Target uniaxial stress for GaIn7Sb8 (P-4m2): a search over strain along [110] under uniaxial stress

This workflow looks for the strain along [110] under uniaxial stress that brings the uniaxial stress of GaIn7Sb8 (P-4m2) to -0.44 GPa, allowing a deviation of 0.06 GPa, and answers the question with PET-MAD-S 1.6+D3(BJ) calculations in UPET. Runs are possible only at the following settings: -1.6, -0.8, +0.8 and +1.6 %.

A first calculation at +1.6 % yields 0.67 GPa. It is known that more stretching needs more tensile stress. With the value so far too high, the workflow continues on the side this indicates and calculates +0.8 %, which yields 0.36 GPa.

From the last two points, a linear estimate places the target at roughly -1.26 %. The run at -1.6 %, the closest setting on offer, returns -0.57 GPa. The target lies between the results at -1.6 % and +0.8 %, so the next run is at -0.8 %, between the two. It gives -0.27 GPa. The search ends without a setting that satisfies the tolerance. Its best result comes from -1.6 %, at -0.57 GPa. Since the target of -0.44 GPa falls between the values for the adjacent settings -1.6 % and -0.8 %, a linear estimate between them puts the matching setting near -1.25 %.

The table below lists every run described above, in the order in which it was made.

| strain (%) | uniaxial stress (GPa) |
|---|---|
| 1.6 | 0.67 |
| 0.8 | 0.36 |
| -1.6 | -0.57 |
| -0.8 | -0.27 |